## Search over share of As replaced by P for the maximum zone-centre vibration frequency of AlAs (zinc blende)

Goal: find the share of As replaced by P at which the maximum zone-centre vibration frequency of AlAs (zinc blende) reaches 402 cm⁻¹, within 3 cm⁻¹. Calculated with PBE in VASP. Settings are limited to 0, 25, 50, 75 and 100 %. Other values cannot be run.

At 75 % the value is 414 cm⁻¹. Too high. One run does not show which way to go. Second run at 25 %: 385 cm⁻¹. A line through the last two points hits the target near 54 %. Closest option is 50 %. Got 403 cm⁻¹. The result is within the tolerance. The search is finished after three runs.